**Adjusting pressure to reach a target density in PbSe (rock salt)**

For PbSe (rock salt), the pressure is varied until the density comes to 8.50 g/cm³ within 0.03 g/cm³, with each run calculated by PBE in ABINIT. Runs are possible only at the following settings: 0, 1, 2 and 4 GPa.

The search begins at 0 GPa, which gives 7.90 g/cm³. Our value at this stage is too low, and pressure raises the density. The next setting is therefore 1 GPa, with a result of 8.07 g/cm³.

Using a straight line through the two latest results gives about 3.5 GPa, and the run at 4 GPa, the nearest setting, gives 8.50 g/cm³. The search is complete after three runs, since the value meets the tolerance.